Task: find the share of In replaced by Ga at which the lattice parameter c of AlIn2Sb2As (F222) reaches 22.776 Å within 0.060 Å, using PBEsol calculations in VASP. Runs can be made at 0, 25, 50, 75 and 100 % only.

A first run at 100 % yields 22.488 Å. With the extreme setting the value is too low, which leaves settings on one side only. 50 % comes next and gives 23.062 Å.

Drawing a straight line through the last two results gives roughly 75 %. The closest setting, 75 %, yields 22.774 Å. This lies within the tolerance. Done after three runs.